## Finding the biaxial strain in its plane that gives CaSn3O4 (single layer) the wanted band gap

The target is a band gap of 1.887 eV for CaSn3O4 (single layer), within 0.007 eV, and the setting to be found is the biaxial strain in its plane. All runs use PBE in VASP. Calculations can be run only at the following settings: 0, +1, +2 and +3 %.

A first run at +3 % gives 1.986 eV. The starting setting sat at the edge of what is available, and the value it produced is too high. That leaves only settings on one side. Running +2 % next gives 1.933 eV. A straight line through the last two runs reaches the target at about +1.1 %. The nearest available setting is +1 %, which gives 1.884 eV. The value falls within the tolerance of the target, which completes the search in three runs.